We look for the share of Ba replaced by Sr that brings the lattice parameter c of Ba4BiSb (I4mm) to 18.296 Å, within 0.060 Å, using PBEsol calculations in VASP 6.6.1. The accessible settings are limited to 0, 25, 50, 75 and 100 %.

First run: 100 %, giving 17.763 Å. With the first run at the edge of the range already too low, the remaining candidates all lie on one side. The next is 75 %, with 18.065 Å. A linear estimate from the last two runs gives about 56 %. The next run uses the nearest setting, 50 %, and gives 18.313 Å. That is within the tolerance. The search stops here, after three runs.

The table lists every run, in order of execution.

| share replaced (%) | c (Å) |
|---|---|
| 100 | 17.763 |
| 75 | 18.065 |
| 50 | 18.313 |